**Strain along [100] under uniaxial stress as a handle on the mean nearest-neighbour distance of Cs2TaAgS4 (Fddd)**

We look for the strain along [100] under uniaxial stress that gives Cs2TaAgS4 (Fddd) a mean nearest-neighbour distance of 2.6395 Å, within 0.0010 Å, using PET-OMAD-S calculations in UPET. You may choose from -1.5, 0, +1.5 and +3 %, and no other settings are possible.

Starting at 0 %, the result is 2.6242 Å.
So far the result is too low, and it is known that stretching a crystal usually moves its atoms apart. The search therefore continues with +1.5 % and obtains 2.6315 Å.
The last two runs, joined by a straight line, point to about +3.1 %. At +3 %, the nearest setting available, the result is 2.6390 Å.
This result lies within the tolerance, and the search ends here.

To summarise, the next table shows all of these runs in the order they were performed.

| strain (%) | mean nearest-neighbour distance (Å) |
|---|---|
| 0 | 2.6242 |
| 1.5 | 2.6315 |
| 3 | 2.6390 |